For SrCa2P2O8 (R-3m), find the strain along [0001] under uniaxial stress that gives a minimum direct gap of 5.39 eV, to within 0.01 eV. You compute each setting with PBEsol in Quantum ESPRESSO. For this task, you pick your runs from 0, +1.2, +2.4 and +3.6 % and from nothing else.

Run one uses 0 % and returns 5.45 eV.

The first value is too high, and the setting behind it already lies at the edge of the range. The remaining candidates all lie on one side, and +2.4 % comes next. It yields 5.39 eV. That meets the target within the tolerance. The search ends here, after two runs.